Identification of a crystal with a specified effective hole mass among crystals that contain cadmium

For 14 crystals that contain cadmium, the task is to find one whose effective hole mass equals 0.16 mₑ within 0.03 mₑ, by calculating the effective hole mass of single candidates in VASP with PBE.

Values of minimum direct gap from earlier calculations are given for all candidates in the following table.

| candidate | minimum direct gap (eV) |
|---|---|
| Sc2CdS4 (I-42d) | 1.29 |
| Zn5CdO6 (Cm) | 0.43 |
| Mg3Cd4Se5S2 (R3m) | 0.89 |
| CdS (P6_3mc) | 1.05 |
| Zn2Cd3Se3S2 (Cm) | 0.85 |
| CaCdF4 (P4/mmm) | 4.24 |
| MgZn3CdS5 (R3m) | 1.58 |
| Zn2Cd3SeS4 (R3m) | 0.63 |
| ZnCd3Te2Se2 (Cmm2) | 0.45 |
| CsCdI2Cl (Pmmm) | 1.74 |
| CdPb6Te5Se2 (R3m) | 1.06 |
| ZnCd3Te4 (P-43m) | 0.65 |
| Mg3CdTe3S (Pmm2) | 1.48 |
| Be3Cd3Se5S (P3m1) | 0.94 |

The choice of candidates is guided by earlier results for crystals that contain cadmium, in which a larger minimum direct gap mostly goes with a larger effective hole mass.

The search begins with Mg3CdTe3S, giving 0.56 mₑ. As the last result is too high, ZnCd3Te4, with a smaller minimum direct gap (0.65 eV), was calculated next and gave 0.15 mₑ. A suitable crystal has been found in ZnCd3Te4, with 0.15 mₑ, after two runs in total.